For La5YO9 (P3m1), we ask which shear strain between [0001] and [1-100] gives a mean nearest-neighbour distance of 2.3918 Å, with a tolerance of 0.0008 Å, and answer it with PBE runs in VASP. Runs can be performed at 0, +2.25, +4.5 and +6.75 %, but not at any intermediate setting.

At 0 %, the first result is 2.4016 Å.

Starting from an extreme setting, the first result came out too high. This leaves the settings on one side only, and the next run, with +2.25 %, yields 2.3967 Å.

By a linear estimate the target lies near +4.5 %. The nearest setting we can use is +4.5 %, which gives 2.3914 Å.

That result meets the target of 2.3918 Å within the tolerance, and we stop after three runs.